**Screening crystals with the zinc-blende structure for a crystal with a given bulk modulus**

Target: a bulk modulus of 76.3 GPa, with a tolerance of 4.0 GPa. Candidates: 9 crystals with the zinc-blende structure. Each is calculated in turn with PET-OMAD-S in UPET 0.3.1. Earlier calculations give the following values of mean nearest-neighbour distance for the candidates:

```
candidate  mean nearest-neighbour distance (Å)
ZrC                                      2.185
GaP                                      2.355
GaAs                                     2.453
CuS                                      2.220
HfC                                      2.165
TaC                                      2.075
TiC                                      2.029
ZnO                                      1.971
MgS                                      2.446
```

For crystals with the zinc-blende structure, earlier results show that the bulk modulus is mostly lower where the mean nearest-neighbour distance is larger. We let this guide the search.

1. We start with ZrC. Its bulk modulus comes out as 148.9 GPa.
2. That result is too high, so a crystal with a larger mean nearest-neighbour distance comes next: MgS, whose mean nearest-neighbour distance is 2.446 Å. It gives 55.8 GPa.
3. Drawing a straight line through the two latest results gives a mean nearest-neighbour distance of about 2.389 Å. We take GaP, at 2.355 Å the closest of those left, and get 78.4 GPa.

That matches the target within the tolerance. This crystal is the one we were looking for.